The pressure is sought at which the band gap of HfTi3O8 (C222) comes to 2.223 eV, to within 0.007 eV. Runs use PBEsol with GPAW. Calculations are available only at 0, 4, 8, 12 and 16 GPa.

Starting at 0 GPa, the run gives 2.263 eV.

A value above the target at the end of the range leaves only one direction open. The run with 4 GPa comes next and gives 2.239 eV.

A straight line through the last two runs reaches the target at about 6.7 GPa. The nearest available setting, 8 GPa, gives 2.204 eV.

Neither 4 GPa nor 8 GPa, two neighbouring settings, gives a result within the tolerance, although the target of 2.223 eV lies between them. Setting 4 GPa is closer, with 2.239 eV. The target would be reached at about 5.8 GPa on a straight line between the two.